The question here is which biaxial strain in the (001) plane gives Ga3AlN4 (Pm) a volume per atom of 10.996 Å³, within 0.020 Å³. We calculate the volume per atom with PET-OMAD-S, using UPET 0.3.1. For this question, the available settings are -3, -2, -1 and 0 %, and we cannot compute any values in between.

We begin with a run at −2 %, which gives 10.859 Å³. So far the result is too low. We know that stretching a crystal usually gives it more volume. This points to 0 %, which yields 11.152 Å³. A linear estimate from the last two points puts the target at about −1.1 %. The closest setting available is −1 %, and it yields 11.005 Å³. The result falls within the tolerance, so no further run is needed.

To keep track of the steps, the table below sets out every run in the order in which it happens.

```
strain (%)  volume per atom (Å³)
−2                        10.859
0                         11.152
−1                        11.005
```